Target: a Young's modulus of 136.1 GPa, within 10.0 GPa, among 9 crystals of space group P2_1/m. Each candidate is calculated separately with PET-OMat-S in UPET.

Earlier calculations give the following values of the mean nearest-neighbour distance for the candidates.

| candidate | mean nearest-neighbour distance (Å) |
|---|---|
| Zr3CN2 | 2.2973 |
| Hf2VC3 | 2.1958 |
| CoNiSiGe | 2.3063 |
| Sn2PbTe2Se | 3.1024 |
| NbNi6Mo | 2.5041 |
| Ni2SiGe | 2.3171 |
| Pd2SiGe | 2.4771 |
| Co3NiSi2 | 2.3102 |
| Pt2SiGe | 2.4591 |

In earlier results for crystals of space group P2_1/m, mean nearest-neighbour distance and Young's modulus mostly move in opposite directions, with a larger mean nearest-neighbour distance corresponding to a lower Young's modulus. Candidates are chosen accordingly. Starting with Ni2SiGe gives 147.6 GPa. This is too high, so a crystal with a larger mean nearest-neighbour distance is next: Pt2SiGe, with a mean nearest-neighbour distance of 2.4591 Å. It gives 135.9 GPa. This is within the tolerance of the target, so this crystal is the one sought.